Strain along [001] under uniaxial stress and the volume per atom of CdTe (zinc blende)

The task is to find the strain along [001] under uniaxial stress that brings the volume per atom of CdTe (zinc blende) to 36.197 Å³. A deviation of up to 0.010 Å³ is accepted. We use PBE in the unnamed code. The calculations can be done at -1.6, -0.8, 0, +0.8 and +1.6 % only.

First, a run at 0 %. It gives 36.237 Å³. The current result is too high. Because stretching a crystal usually gives it more volume, the search turned to −1.6 %, which gave 36.110 Å³. The last two runs define a straight line. It meets the target near −0.50 %. The nearest setting we can use is −0.8 %, which gives 36.173 Å³. The search ends without a match. The settings −0.8 % and 0 % are neighbours, and the target of 36.197 Å³ lies between their results. Neither result is within the tolerance. The closest is −0.8 %, with 36.173 Å³. A straight line between the two results reaches the target at about −0.50 %.